# Finding the biaxial strain in the (100) plane that gives Ni2WMo (Pmm2) a chosen mean nearest-neighbour distance

This section finds the biaxial strain in the (100) plane at which the mean nearest-neighbour distance of Ni2WMo (Pmm2) comes to 2.594 Å, within 0.002 Å, using calculations with PET-OMat-S in UPET. Calculations are available only at -0.8, 0, +0.8 and +1.6 %.

Starting at 0 %, the result is 2.608 Å.

So far the value is too high. It is known that stretching a crystal usually moves its atoms apart, and this points to -0.8 % as the next setting. The calculation there gives 2.594 Å.

The result is within the tolerance, and with that the search is complete after two runs.